Identification of a crystal with a prescribed longitudinal speed of sound among crystals of space group I-4m2 that contain phosphorus

Among 9 crystals of space group I-4m2 that contain phosphorus, a crystal with a longitudinal speed of sound of 4.0 km/s within 0.1 km/s is sought. The candidates are calculated one after another with SevenNet-l3i5 in SevenNet.

The table below lists the known mean atomic mass of each candidate.

| candidate | mean atomic mass (u) |
|---|---|
| In3As2P | 87.5 |
| Y2VPO8 | 32.3 |
| Al3Ga2In2P7 | 47.6 |
| AlGa2P3 | 43.2 |
| Al3P2N | 26.2 |
| In3SbP2 | 88.0 |
| Sc2AsPO8 | 27.0 |
| Y2AsPO8 | 34.3 |
| Al3As2P | 43.6 |

Earlier results indicate that, within crystals of space group I-4m2 that contain phosphorus, the longitudinal speed of sound mostly falls as the mean atomic mass rises: those with a higher mean atomic mass have a lower longitudinal speed of sound. The search was directed on this basis.

Calculation of Al3P2N as the first candidate yields 7.5 km/s.

The result lies above the target. Accordingly, In3As2P, whose mean atomic mass of 87.5 u is higher, is calculated next and gives 4.0 km/s.

This crystal is therefore the one that was sought, and the search was concluded after two runs.